**AlN (zinc blende): share of Al replaced by Sc required for a target bulk modulus**

Calculations with PET-OMat-S in UPET 0.3.1 serve to find the share of Al replaced by Sc at which the bulk modulus of AlN (zinc blende) equals 189.53 GPa within 3.00 GPa. Calculations are available only at 0, 25, 50, 75 and 100 %.

Starting at 50 %, the result is 157.23 GPa. Since the value is too low and one run leaves the direction open, the next run is at 0 %, giving 190.14 GPa. With this value inside the tolerance, no further runs are needed. An interpolation between the runs places exactly 189.53 GPa at about 0.9 %.